Search for the thickness of a film with (001) faces that brings the surface energy of HfPdSi (Pnma) to 2.443 J/m², within 0.001 J/m². The values are calculated with PBE in SIESTA. The set of possible settings is fixed. It consists of 3.8, 7.6, 11.4 and 15.2 Å.

Start at 3.8 Å. Result: 2.280 J/m².

A value that is too low at an end setting leaves one direction open. The search takes that direction. 11.4 Å gives 2.444 J/m². The tolerance is met. The search stops here.